At which pressure does the change in volume per atom of PbTiO3 (cubic perovskite) equal -2.578 %, within 0.200 %? The question is answered by PBEsol calculations in CP2K 2026.2. Results may be obtained at 2.5, 5, 7.5 and 10 GPa, but not at intermediate or other settings.

Starting at 7.5 GPa, the calculation gives -3.636 %.

With the value too low and the trend unknown, the next run is placed at 10 GPa, giving -4.705 %.

The straight line through the two most recent points crosses the target at about 5.0 GPa. A run at 5 GPa, the nearest available setting, gives -2.502 %.

This satisfies the tolerance. In total the search comprised three runs.